Worked problem: a target band gap among crystals that contain gallium

Sought is a crystal among 17 crystals that contain gallium whose band gap lies within 0.10 eV of 3.33 eV. Calculations use PBEsol+SOC in GPAW, one candidate after another. All structures come from an earlier relaxation with PBEsol, a different method.

Known in advance is the mean atomic mass of every candidate:

```
candidate	structure	mean atomic mass (u)
GaAlSb2	P-4m2	85.1
Ga3AsPN	P3m1	54.8
Al2GaP3	Imm2	36.1
GaP	wurtzite	50.3
AlGaAsP	Pmm2	50.7
AlGa5As2P4	Cm	54.1
GaInSbP	P3m1	84.3
Ga2SbAs	P-4m2	84.0
GaAlN2	R3m	31.2
GaBN2	P3m1	27.1
GaSb	zinc blende	95.7
Al2GaAs2P	Imm2	50.8
GaBPN	P3m1	31.4
GaAlP2	P3m1	39.7
TaGaC2	P6_3mc	68.7
GaIn3Sb2AsP	Pmm2	95.4
Al3GaAs2P2	Pm	45.3
```

Earlier results for crystals that contain gallium show that those with a higher mean atomic mass mostly have a smaller band gap. This guides the choice of the next candidate. The first candidate is GaAlSb2, with a band gap of 0.19 eV. The result lies below the target, so GaBN2, whose mean atomic mass is lower at 27.1 u, is tried. It gives 3.38 eV. The search therefore ends here, after two runs, with the crystal that reaches 3.33 eV.